**Finding the biaxial strain in the (0001) plane that gives La2SO2 (P-3m1) a chosen band gap**

Problem: find the biaxial strain in the (0001) plane for which the calculated band gap of La2SO2 (P-3m1) lies within 0.01 eV of 2.87 eV. Method: LDA, in CP2K 2026.2. The atomic positions and cell shapes come from an earlier relaxation with PBEsol. Only the following settings are available for runs: 0, +1.5, +3 and +4.5 %.

At 0 %, the starting point, the result is 2.79 eV. An initial calculation at the limit of the range gave a value below the target. Only settings in one direction are therefore left, and +1.5 % follows with 2.82 eV. From a straight line through the last two points we estimate +4.0 %. The closest setting available is +4.5 %, giving 2.87 eV. That is within the tolerance, and the search is complete.